Calculations in MACE with MACE-MPA-0 are used here. They should find the biaxial strain in the (100) plane at which Ga3In3Sb2N4 (Cm) reaches an in-plane stress of 2.2 GPa, within 0.2 GPa. We may pick from -3, -1.5, +1.5 and +3 %. No other setting can be run.

At +1.5 %, the first run gives 1.3 GPa.
Our value is too low. Because more stretching needs more tensile stress, the search moves toward +3 %. That run gives 2.2 GPa.
The result matches 2.2 GPa within the tolerance. We stop here.